Here the aim was an effective hole mass of 0.709 mₑ, within 0.040 mₑ, among 12 crystals that contain germanium. Each candidate was calculated in turn at the PBE+D3 level in CP2K. Structural relaxation had been carried out beforehand with PBEsol. For each candidate, the table below lists the band gap from earlier calculations.

```
candidate	band gap (eV)
In2Ge2O7 (C2/m)	1.987
Mg4SiGe3N8 (P1)	3.221
GeTeO4 (Cmmm)	0.555
Na2GeO3 (Cmc2_1)	3.126
Mg2SiGeN4 (Pc)	3.511
SiGe3O8 (R-3)	1.476
SiGe2SnO8 (Pm)	1.611
GeC (R-3m)	0.489
Mg4Si3GeN8 (P1)	3.783
Zn2SiGeN4 (Pc)	2.774
Cd4Si2GeSnN8 (P1)	1.133
Si3Ge3N8 (Pm)	3.485
```

Earlier results for crystals that contain germanium show that those with a larger band gap mostly have a larger effective hole mass, and this trend guided the choice of candidates.

With SiGe2SnO8 as the first candidate, the effective hole mass is 1.452 mₑ.

With the value above the target, we turned to GeC, whose band gap is smaller at 0.489 eV, giving 0.313 mₑ.

From the last two results, a straight line meets the target at a band gap of roughly 0.879 eV. Among those left, Cd4Si2GeSnN8 is nearest with 1.133 eV, and its result is 1.260 mₑ.

Assuming a linear relation between the last two points, the target corresponds to a band gap of roughly 0.758 eV. Among the candidates left, GeTeO4 is closest at 0.555 eV, and it yields 0.565 mₑ.

With the results in hand and the search rule applied, the wanted crystal is expected to have a band gap between 0.555 eV and 1.133 eV. Among the candidates not yet tried, none lies in that range, and the search therefore ends here. The closest value was found for GeTeO4, namely 0.565 mₑ.